For LuB2 (P6/mmm), runs with PBEsol in VASP were used to locate the share of Lu replaced by Zr that gives a density of states near the Fermi level of 0.259 states/eV per atom ± 0.005 states/eV per atom. Results exist for the settings 0, 33.3, 66.7 and 100 % only. Intermediate settings were not computed.

The search begins at 0 %, where the result is 0.274 states/eV per atom.

A value that is too high at the outermost setting leaves only one direction open. This was the outcome of the first run, and the search continued with 33.3 %, which gave 0.247 states/eV per atom.

The closest result, 0.247 states/eV per atom, was obtained with 33.3 %, but it is not within the tolerance. Neither is the result of the neighbouring setting. The two settings, 0 % and 33.3 %, give values on either side of 0.259 states/eV per atom, and a linear estimate places the target at approximately 18 %.